This section searches 17 films that contain oxygen for one with an ionisation energy of 4.91 eV within 0.10 eV. Each candidate's ionisation energy is calculated in turn with HSE06, using VASP. The crystal structures were relaxed beforehand with PBEsol, a different method from the one used for the values here.

Earlier calculations give the following values of band gap for the candidates.

| candidate | crystal structure | film | band gap (eV) |
|---|---|---|---|
| Mg2ZnO3(10-10) | P-3m1 | 7.8 Å | 1.169 |
| ScAl3O6(0001) | – | 9 Å, Sc at the surface | 2.707 |
| Ge3Se2O4(101) | – | 7 Å, Se at the surface | 1.442 |
| NiWO4(001) | P2/c | 4.9 Å | 3.793 |
| LiNbO3(11-20) | R3c | 10.3 Å | 4.491 |
| TaVO5(010) | P2_1/m | 9.3 Å | 2.550 |
| V2O5(010) | Pmmn | 11.5 Å | 2.584 |
| Gd2O3(0001) | P-3m1 | 17.5 Å | 5.261 |
| Mg3Ge2O5(001) | – | 10 Å, Ge at the surface | 2.707 |
| AlInO3(11-20) | R3c | 10.3 Å | 3.389 |
| MgGeO3(100) | C2/m | 12.4 Å | 4.746 |
| AlInCu2O4(11-20) | P-3m1 | 7.7 Å | 1.541 |
| AgIO4(100) | I-42m | 10.4 Å | 1.772 |
| AlIn2Cu3O6(100) | – | 14 Å, O at the surface | 1.271 |
| TiO2(001) | rutile | 7.4 Å | 3.131 |
| YAlO3(11-20) | R-3c | 10.5 Å | 5.665 |
| ZnCdSnO4(010) | – | 10 Å, Zn at the surface | 2.535 |

In earlier work on films that contain oxygen, those with a larger band gap were mostly found to have a higher ionisation energy. Candidates are picked with this in mind. A first calculation, for ZnCdSnO4(010), returns 7.84 eV. With the value above the target, a candidate with a smaller band gap is needed, and AlIn2Cu3O6(100) (1.271 eV) gives 6.53 eV. The result lies above the target. The next choice, Mg2ZnO3(10-10), has a smaller band gap of 1.169 eV and gives 4.97 eV. This crystal is therefore the one being looked for.